A scan over the thickness of a film with (101) faces to reach a wanted density of states near the Fermi level for IrO2 (rutile)

We want to find the thickness of a film with (101) faces that brings the density of states near the Fermi level of IrO2 (rutile) to 0.580 states/eV per atom, give or take 0.009 states/eV per atom, using PBEsol in the unnamed code. Runs can be done at 5.2, 7.7, 10.3 and 12.9 Å, but not at any setting in between or beyond.

Our starting point is 12.9 Å, which gives 0.538 states/eV per atom. The value from the first run, taken at one end of the settings, is too low. Settings on one side are all that is left to try. Next comes 10.3 Å, giving 0.548 states/eV per atom. We are getting closer but are not there yet. A run further on, at 7.7 Å, gives 0.581 states/eV per atom. That is close enough to the target of 0.580 states/eV per atom, so the search ends after three runs.